The question addressed here is which biaxial strain in the (001) plane gives Mg10GeBi (C2) a volume per atom of 23.248 Å³, with a tolerance of 0.030 Å³. The answer is obtained from PBE calculations in GPAW. Calculations are available only at the following settings: 0, +0.8, +1.6 and +2.4 %.

Starting at 0 %, the value obtained is 22.893 Å³.

With the value too low, the relation that stretching a crystal usually gives it more volume determines the side on which to continue. The run at +1.6 % returns 23.239 Å³.

The deviation from 23.248 Å³ is within the tolerance. The search is therefore complete after two runs.